Choice of biaxial strain in the (001) plane for a set in-plane stress of PtMo3 (Pm-3n)

This entry seeks the biaxial strain in the (001) plane at which PtMo3 (Pm-3n) has an in-plane stress of -10.24 GPa. A deviation of 1.00 GPa is accepted. The runs use MACE-MPA-0 in MACE. Each run must use one of the settings -2, -1, +1 and +2 %.

The first run, at +2 %, gives 8.52 GPa. The value so far is too high. It is known that more stretching needs more tensile stress. The next setting is chosen on the side this points to. That setting is +1 %. It gives 4.46 GPa.

The last two runs define a straight line. It meets the target at about -2.6 %. At -2 %, the nearest setting, the value is -10.65 GPa. This lies within the tolerance, and the search ends.